**Search over pressure for the target mean nearest-neighbour distance of Co2Cu (I4/mcm)**

This entry tracks a search for the pressure that brings the mean nearest-neighbour distance of Co2Cu (I4/mcm) to 2.3360 Å, within 0.0030 Å, using MEAM calculations in LAMMPS 22 Jul 2025. Bear in mind that we can only look at 0, 3, 6, 9 and 12 GPa, since those are the settings for which runs can be done here.

Starting from 0 GPa, the first result is 2.3698 Å. The value so far is too high. Since pressure usually brings the atoms closer together, the next setting to try is 3 GPa, which gives 2.3513 Å. A straight-line estimate through the last two runs lands at about 5.5 GPa. Since 6 GPa is the nearest available setting, that was run next, giving 2.3346 Å. The search is finished: the result lies within the tolerance, reached in three runs.